This search looked among 10 films that contain carbon for one with a work function of 4.1 eV, within 0.1 eV, calculating one candidate after another with PBE in GPAW. For each candidate the mean nearest-neighbour distance was known from earlier calculations, as listed in the following table.

```
candidate        crystal structure                    film  mean nearest-neighbour distance (Å)
MoSiC2(11-20)                  R3m                   9.3 Å                                 1.91
Nb2C(11-20)              CdI2 type                   4.7 Å                                 2.10
Ta3Nb2C5(11-20)                  –  8 Å, Nb at the surface                                 2.15
ZrHfC2(110)                 P4/mmm                   4.7 Å                                 2.22
GeSiC2(110)                 P4/mmm                   6.4 Å                                 2.06
LaNiC2(010)                      –   9 Å, C at the surface                                 1.83
Hf2TaNbC4(110)              P4/mmm                   4.6 Å                                 2.20
TaNbC2(11-20)                P-6m2                   9.3 Å                                 2.10
TaNb2C3(10-10)               P-3m1                   8.2 Å                                 2.09
SiGe4C3(11-20)                P3m1                   8.4 Å                                 1.95
```

Previous results for films that contain carbon indicated that the work function mostly fell as the mean nearest-neighbour distance rose, those with a larger mean nearest-neighbour distance having a smaller work function. The search followed this.

The first candidate was Ta3Nb2C5(11-20), with a work function of 3.7 eV. Since the value fell short of the target, GeSiC2(110), with its smaller mean nearest-neighbour distance of 2.06 Å, was taken next, giving 4.4 eV. This was too high, so a crystal with a larger mean nearest-neighbour distance came next: Nb2C(11-20), whose mean nearest-neighbour distance was 2.10 Å. It gave 3.4 eV. Drawing a straight line through the last two results gave a mean nearest-neighbour distance of about 2.07 Å. TaNb2C3(10-10), at 2.09 Å, was closest among those left and gave 4.1 eV. This was the crystal that was sought, and the search stopped after four runs.